The aim is to identify which of 12 crystals that contain silver has a Debye temperature of 149.48 K, within 5.00 K. The Debye temperature is calculated for one candidate at a time, using PET-MAD-S 1.6+D3(BJ) in UPET. The table below gives the known mean atomic mass of every candidate.

\begin{tabular}{lrr}
\hline
candidate & structure & mean atomic mass (u) \\
\hline
Ag4I3Cl & Pm-3m & 105.95 \\
Cd2CuAg3Ge2Te8 & C2 & 111.13 \\
AlCd2AgS4 & I-42m & 60.99 \\
NaAgSe & P4/nmm & 69.94 \\
AgBiF4 & R-3m & 65.47 \\
NbAg3S4 & P-43m & 68.09 \\
VAgO3 & Fd-3m & 41.36 \\
GaInAg2S4 & I-4 & 66.07 \\
AlAgHg2Te4 & I-42m & 130.80 \\
CuAg3Br4 & P-43m & 88.35 \\
LiAgH2 & Pmn2\_1 & 29.21 \\
GaInAg2Te4 & I-4 & 113.84 \\
\hline
\end{tabular}

Previous calculations on crystals that contain silver show a tendency for the Debye temperature to be lower when the mean atomic mass is higher. This tendency informs the choice of the next candidate. Starting with AgBiF4, the result obtained is 256.81 K. As the result is too high, a candidate with a higher mean atomic mass is taken next. For Cd2CuAg3Ge2Te8 (111.13 u), the calculation gives 164.25 K. A linear estimate from the two most recent results puts the target near a mean atomic mass of 118.42 u. The nearest remaining candidate is GaInAg2Te4 (113.84 u), which yields 158.88 K. This is too high, so a crystal with a higher mean atomic mass is chosen next: AlAgHg2Te4, with a mean atomic mass of 130.80 u. It gives 145.64 K. This crystal is therefore the one sought, and the search ends after four runs.